**Screening iodine-doped crystals that contain tellurium for a given maximum gap near the Fermi level**

Among 12 iodine-doped crystals that contain tellurium, which one comes to a maximum gap near the Fermi level of 0.986 eV, within 0.060 eV? To find out, PBE calculations are run in VASP, one crystal at a time. From previous calculations, the changes in volume per atom of the candidates are:

| candidate | crystal structure | defect | change in volume (%) |
|---|---|---|---|
| Cd2TeSe | R3m | I-doped, cell of 28 atoms | 3.5 |
| ZnCdTe2 | R3m | I-doped, cell of 28 atoms | 2.2 |
| Mg2TeSe | P-4m2 | I-doped, cell of 32 atoms | 1.0 |
| Zn5Te3Se2 | I-4m2 | I-doped, cell of 30 atoms | 2.1 |
| ZnTe | zinc blende | I-doped, cell of 32 atoms | 2.3 |
| Zn2TeSe | P3m1 | I-doped, cell of 36 atoms | 3.1 |
| MgTe | wurtzite | I-doped, −0.5% biaxial strain in the (0001) plane, cell of 36 atoms | 0.8 |
| Zn4TeS3 | P-43m | I-doped, cell of 32 atoms | 1.2 |
| Sb2As2Te5Se | Cm | I-doped, cell of 30 atoms | 1.0 |
| AgSbTeSe | P3m1 | I-doped, −2% biaxial strain in the (0001) plane, cell of 36 atoms | 3.6 |
| MgZnTe2 | P-4m2 | I-doped, cell of 32 atoms | 2.1 |
| MgTe2 | Pa-3 | I-doped, cell of 24 atoms | 0.8 |

Among iodine-doped crystals that contain tellurium, a larger change in volume per atom has mostly gone with a smaller maximum gap near the Fermi level in earlier results. The search uses this to pick candidates.

For I-doped Mg2TeSe, the first candidate, the result is 1.784 eV.

The result is too high. We move to a crystal with a larger change in volume per atom, I-doped ZnTe (2.3 %), which gives 1.000 eV.

This crystal is the one that was looked for, so the search stops here.